Task: pick out, from 8 crystals that contain lutetium, one with a band gap of 7.74 eV (within 0.30 eV). The band gap comes from AM05 runs in Elk 10.4.9, one crystal per run. Structural relaxation was done first, with PBEsol, not with the method used for the values here.

The table below gives the known mean atomic mass of each candidate.

```
candidate   structure  mean atomic mass (u)
LuZn        CsCl type                 120.2
LuF3        ReO3 type                  58.0
LiLuF4         I4_1/a                  43.0
LuPd3      Cu3Au type                 123.6
LuMn4Al8       I4/mmm                  47.0
LaLuO3           P3m1                  72.4
LuAu2          I4/mmm                 189.6
LiLuF4           P2/c                  43.0
```

For crystals that contain lutetium, earlier results link mean atomic mass and band gap. Where the mean atomic mass is higher, the band gap is mostly smaller. That steers the search.

We begin with LuMn4Al8. It gives 0.00 eV.

The value falls short. We choose LiLuF4 (I4_1/a) next, since its mean atomic mass, 43.0 u, is lower. It gives 7.56 eV.

That matches 7.74 eV. The search ends after two runs.